### Target density of K3TeF (Pm-3m): determination of the biaxial strain in the (001) plane

At which biaxial strain in the (001) plane does the density of K3TeF (Pm-3m) reach 2.964 g/cm³, within 0.010 g/cm³? Calculations with PBEsol in VASP answer this. Runs can be performed at -2.4, -1.2, 0, +1.2 and +2.4 % and at no other setting.

A first run at -2.4 % yields 3.192 g/cm³. The current value is too high. It is known that stretching a crystal usually lowers its density, so the search moves to 0 % and obtains 3.077 g/cm³. A straight line through the last two runs reaches the target at about +2.4 %. The nearest available setting, +2.4 %, gives 2.967 g/cm³. The target 2.964 g/cm³ is met within the tolerance, which ends the search after three runs.